### Searching films that contain aluminium for a chosen ionisation energy

In this example, the question is which of 10 films that contain aluminium has an ionisation energy of 6.35 eV, within 0.06 eV. We calculate the ionisation energy for one candidate at a time, using PBEsol in VASP 6.6.1. The table below collects the mean nearest-neighbour distance for all candidates, known from earlier calculations.

| candidate | crystal structure | film | mean nearest-neighbour distance (Å) |
|---|---|---|---|
| AlGa4As3P2(11-20) | R3m | 5.9 Å | 2.383 |
| ScAlO3(11-20) | R3m | 11.2 Å | 1.873 |
| AlGaHgO4(11-20) | R3m | 4.7 Å | 1.832 |
| Al4GaAs5(100) | Imm2 | 8.0 Å | 2.437 |
| Al2InP3(100) | Imm2 | 4.0 Å | 2.331 |
| Al2GaSb3(010) | Imm2 | 13.1 Å | 2.659 |
| GaAlP2(11-20) | R3m | 5.8 Å | 2.337 |
| Al2Ga2P3Cl3(100) | – | 10 Å, P at the surface | 2.345 |
| Al5As4P(11-20) | R3m | 8.0 Å | 2.409 |
| Al2O3(100) | C2/m | 11.5 Å | 1.791 |

What do earlier results for films that contain aluminium tell us? Mostly, a larger mean nearest-neighbour distance goes together with a lower ionisation energy, and we will let this guide the choice.

The first candidate is AlGa4As3P2(11-20), and its ionisation energy comes out as 5.22 eV. Because the result is too low, we choose ScAlO3(11-20), whose mean nearest-neighbour distance of 1.873 Å is smaller. Its result is 6.36 eV. This is the crystal we were looking for, so the search is finished.